Here the biaxial strain in the (001) plane is varied until the density of Ta (bcc) lies within 0.030 g/cm³ of 17.345 g/cm³. Every run uses PBEsol and the program Quantum ESPRESSO 7.5. Runs are available at -2, -1, 0, +1 and +2 % only, so the answer must be sought among these settings.

A first calculation at -1 % yields 17.216 g/cm³. Our value is too low at this stage. Since stretching a crystal usually lowers its density, the next setting to try is -2 %, and it gives 17.349 g/cm³. That result is close enough to the target of 17.345 g/cm³, and the search ends after two runs.